Which of the crystals of space group P4/mmm has the wanted maximum zone-centre phonon frequency without LO shift

Question: which of 9 crystals of space group P4/mmm has a maximum zone-centre phonon frequency without LO shift of 182 cm⁻¹, within 20 cm⁻¹? The maximum zone-centre phonon frequency without LO shift is calculated with PBEsol in VASP, one candidate at a time. For all candidates, the mean atomic mass is already available:

```
candidate  mean atomic mass (u)
GeSnTe2                  111.63
In4NiAg                  104.31
Cd7Ge                    107.44
Sr2ZrHfO6                 54.09
SrPbF4                    61.80
TiTaMo2                  105.18
Cd2TeS                    96.12
Hf3VN4                    80.31
RbNaMgF4                  29.82
```

Since earlier results for crystals of space group P4/mmm mostly pair a higher mean atomic mass with a lower maximum zone-centre phonon frequency without LO shift, the search is guided by the mean atomic mass.

The search starts with Cd7Ge, which gives 125 cm⁻¹. To raise the result, the next crystal has a lower mean atomic mass: In4NiAg, 104.31 u, giving 188 cm⁻¹. That is the crystal we were looking for, found after two runs.